At which biaxial strain in the (001) plane does the mean nearest-neighbour distance of ZrHf2TiSi4 (Pm) hit 2.5953 Å, within 0.0030 Å? We find out by running r2SCAN calculations in VASP. Keep in mind that the calculations can only be done at 0, +1.5, +3 and +4.5 %.

We start at 0 % and get 2.5548 Å. So far the result is too low. We know that stretching a crystal usually moves its atoms apart, so that points to +3 % as the next setting. It gives 2.5973 Å. Close enough to the target of 2.5953 Å, so we are done after two runs. An interpolation between the runs gives about +2.86 % as the setting for exactly 2.5953 Å.